# Films with (11-20) faces: screening for a target surface energy

Which of 13 films with (11-20) faces has a surface energy of 2.8 J/m², within 0.1 J/m²? We calculate the surface energy one candidate at a time with PBEsol in Quantum ESPRESSO.

The following table collects the mean nearest-neighbour distance of the candidates from earlier calculations.

```
candidate          crystal structure    film  mean nearest-neighbour distance (Å)
KSbO3(11-20)                     R-3  10.8 Å                                2.100
GaIn4SbAs4(11-20)                R3m   8.6 Å                                2.588
Y2ScInN4(11-20)                  R3m   8.4 Å                                2.207
MgCdSe2(11-20)                   R3m   6.4 Å                                2.545
ZnCoAsBr(11-20)                  R3m   5.3 Å                                2.310
AlGaO3(11-20)                    R-3   7.3 Å                                1.846
ZnSiP2(11-20)                    R3m   5.7 Å                                2.231
InAg(11-20)                  WC type  11.1 Å                                2.812
Y2C(11-20)                      R-3m   7.1 Å                                2.278
V2PC(11-20)                 P6_3/mmc   6.1 Å                                2.065
LiScTe2(11-20)                   R3m   4.6 Å                                2.752
ZrHf2CN(11-20)                   R3m   6.5 Å                                2.116
CdPbS2(11-20)                   R-3m   4.0 Å                                2.538
```

The search relies on earlier results for films with (11-20) faces, in which a larger mean nearest-neighbour distance mostly comes with a lower surface energy.

The search begins with Y2C(11-20). Its surface energy is 1.4 J/m². The last value lies below the target, so the next candidate needs a smaller mean nearest-neighbour distance. We choose V2PC(11-20) (2.065 Å), which gives 2.9 J/m². The result identifies this crystal as the one sought, which completes the search.